This section determines the share of O replaced by P for which SnO2 (rutile) attains a gap between filled and empty levels of 1.68 eV, to within 0.09 eV, using HSE06 calculations in the unnamed plane-wave code. It should be kept in mind that the runs are restricted to the settings 0, 3.12, 6.25 and 12.5 %.

The first calculation, at 6.25 %, gives 1.45 eV. This is too low, and a single run does not show which way the setting should move, so a second run is made at 12.5 %. It gives 0.75 eV. A straight line through the last two results reaches the target at about 4.2 %. The nearest available setting is 3.12 %, which gives 1.68 eV. This is within the tolerance, and the search ends here after three runs.